**Picking from crystals that contain oxygen by volume per atom**

14 crystals that contain oxygen. Looking for a volume per atom of 15.11 Å³ (within 0.30 Å³). One calculation per candidate, SevenNet-l3i5 in SevenNet 0.13.0. Mean atomic mass for all candidates, known beforehand:

```
candidate	mean atomic mass (u)
CaLaScO4 (I4mm)	41.1
LaScAl2O6 (Imm2)	33.4
MgZnIn4O8 (F-43m)	48.4
HfTi3O8 (C222)	37.5
KLaTi2O6 (P4/mmm)	37.0
CsHf2InO6 (P4/mmm)	70.1
RbTaO3 (C2/m)	62.9
SiGeSn2O8 (Cmm2)	38.8
Sr2NbPbO6 (P4/mmm)	57.1
CaCdS2O8 (Amm2)	28.7
Sr2Ti2Bi2OF2 (I4/mmm)	82.5
Ti2SnPbO6 (P4/mmm)	51.8
ZnSnO3 (Cm)	46.4
KLaHf2O6 (Fm-3m)	63.1
```

Earlier results on crystals that contain oxygen: mean atomic mass and volume per atom mostly rise together. A higher mean atomic mass usually means a larger volume per atom. This guides which candidate to try. Run 1 is ZnSnO3. Its volume per atom comes out at 13.22 Å³. Too low a result points to a higher mean atomic mass, and Sr2NbPbO6, at 57.1 u, is calculated next, yielding 15.23 Å³. This is the one. We stop here.